Here is a search problem. For Al2SbP (R3m), at which biaxial strain in the (0001) plane does the minimum direct gap come to 1.129 eV within 0.009 eV? The runs use HSE06 in VASP. The atomic positions and cell shapes were taken from a relaxation with r2SCAN. Only the settings -1.2, 0, +1.2 and +2.4 % are open to us, so we work with these.

Our first try is at 0 %, and it comes out at 1.074 eV. Too low so far. To see which way the value moves, we make a second run at -1.2 %, which gives 1.128 eV. This is within the tolerance, so the search ends here.